At which pressure does the lattice parameter b of AlB4As2N3 (Cm) reach 6.3225 Å, within 0.0200 Å? We answer this with a series of rev-vdW-DF2 calculations in VASP 6.6.1. Because the runs could be performed only at 0, 1, 2, 3 and 4 GPa, the search for the wanted value is restricted to these settings.

We begin at 1 GPa, which yields 6.6669 Å. The value so far was too high. Because pressure usually shortens the lattice parameters, the next run used 2 GPa, which gave 6.5134 Å. A straight line through the last two runs reaches the target at about 3.2 GPa. The nearest available setting is 3 GPa, which gives 6.3891 Å. A linear estimate from the last two runs points to about 3.5 GPa, so we run at 4 GPa, the closest available setting, and obtain 6.2836 Å. The target of 6.3225 Å falls between the results for 3 GPa and 4 GPa, and since no setting lies between these two, the search stops here without success. Of the pair, 4 GPa comes closest, at 6.2836 Å. A linear estimate between the two gives about 3.6 GPa.